Screening crystals that contain aluminium for a given minimum direct gap

The aim was to find, among 12 crystals that contain aluminium, a crystal whose minimum direct gap is 2.40 eV to within 0.20 eV. Each candidate was calculated separately using PBE in VASP. The crystal structures had been relaxed with r2SCAN before these calculations.

Below, the candidates are listed with their mean atomic mass, known in advance.

```
candidate          mean atomic mass (u)
AlGa4BN6 (P3m1)                      33
SrAl2SnO6 (I-42m)                    36
Sc2AlGaO6 (Cm)                       28
ScAlO3 (R3c)                         24
NaMgAlS3 (C2/c)                      28
AlIn3N4 (Pc)                         53
SrZrAl2O6 (I-42m)                    33
ScAlIn2N4 (Cm)                       45
Al2BN3 (P3m1)                        18
Al5BN6 (P3m1)                        19
AlIn7AsP7 (Pm)                       70
ScAlN2 (P-6m2)                       25
```

Among crystals that contain aluminium, a higher mean atomic mass has generally gone together with a smaller minimum direct gap in earlier results. The selection here is guided accordingly.

For the first candidate, AlIn3N4, the minimum direct gap comes out as 0.47 eV. Since the result is below the target, I chose a crystal with a lower mean atomic mass, namely AlGa4BN6 (33 u), which gave 2.48 eV. This is the crystal in question, and the search ends after two runs.